The question for this part of the work was which of 9 crystals of three elements reaches a Fermi velocity of 13.8 ×10⁵ m/s, within 0.4 ×10⁵ m/s. We answered it with vdW-DF-cx calculations in Quantum ESPRESSO, one candidate after another.

The volume per atom of each candidate is known from earlier calculations and is listed in the table below.

```
candidate  structure  volume per atom (Å³)
WMoN2           P3m1                  11.6
RuWN2           P3m1                  11.2
AlWN2           P3m1                  11.1
Li2InAg        F-43m                  17.4
CdAg2Au      Heusler                  17.5
TaWN2           P3m1                  12.3
LiCdAg2      Heusler                  17.1
MgCdAg2      Heusler                  18.0
InCd2Ag        F-43m                  20.9
```

Since earlier work on crystals of three elements found that a larger volume per atom usually accompanies a higher Fermi velocity, the candidates were chosen with this in mind.

For AlWN2, the first candidate, the Fermi velocity turned out to be 2.4 ×10⁵ m/s. That was lower than wanted, so the search continued with MgCdAg2, which has a larger volume per atom at 18.0 Å³. Its result was 13.8 ×10⁵ m/s. The search therefore stopped with this crystal as the one being looked for.